Using PET-OMat-S in UPET 0.3.1, we calculate the longitudinal speed of sound of 12 crystals that contain nitrogen one by one until one reaches 7.934 km/s, within 0.100 km/s.

For all candidates the mean atomic mass is known beforehand. The table below gives it.

```
candidate,structure,mean atomic mass (u)
TiSnP2N6,Imm2,31
Y3Sc2Al2N7,R3m,36
GaInSbN,P4/mmm,80
TiCrN2,Imma,32
ScAl2GaN4,R-3m,28
Zr5C2N3,C2/m,52
ZrHfCN,P4/mmm,74
TiCrWN3,P-3m1,54
Al6AsN5,P31m,26
Zr5Hf2N7,C2/m,65
ScAl5N6,P3m1,22
HfCrW2N2,P4mm,104
```

To choose among the candidates, we use what earlier results for crystals that contain nitrogen show: a higher mean atomic mass mostly comes with a lower longitudinal speed of sound. For GaInSbN, the first candidate, the calculated longitudinal speed of sound is 4.077 km/s. Because this is too low, we try Al6AsN5, which has a lower mean atomic mass (26 u), and obtain 8.905 km/s. The last two points, on a straight line, reach the target at a mean atomic mass near 37 u. The nearest candidate still untried is Y3Sc2Al2N7 (36 u), which gives 7.888 km/s. This is close enough to 7.934 km/s, so this crystal is the answer to the search.